The search covers 15 crystals that contain boron, looking for a volume per atom of 11.5 Å³ with a tolerance of 0.5 Å³. Each candidate is calculated separately with r2SCAN in VASP 6.6.1.

Each candidate comes with a known mean atomic mass, listed here.

| candidate | mean atomic mass (u) |
|---|---|
| GaInBN3 (P3m1) | 40 |
| Al2In4B2Sb3As5 (C2) | 80 |
| Ti6GaBSb (P-6) | 54 |
| B2AsP (R3m) | 32 |
| TiAl2B6 (R-3m) | 19 |
| Sc3BN4 (P2_1/m) | 25 |
| B6PN5 (Cm) | 14 |
| AgPt3B (P6/mmm) | 141 |
| GaBAsN (Pmn2_1) | 42 |
| Ta5SiB2 (I4/mcm) | 119 |
| B2SbAs (Pm) | 55 |
| InBAsP (Pmm2) | 58 |
| Sc6TlSnB2 (Fm-3m) | 61 |
| FeCoNi2B2 (Fmm2) | 42 |
| NaBF4 (Cmcm) | 18 |

Earlier results for crystals that contain boron show that those with a higher mean atomic mass mostly have a larger volume per atom, and this guides the choice of candidates.

1. For Al2In4B2Sb3As5, the first candidate, the result is 25.0 Å³.
2. This is too high, so a crystal with a lower mean atomic mass is next: NaBF4, with 18 u. It gives 11.4 Å³.

This crystal is the one sought, which ends the search after two runs.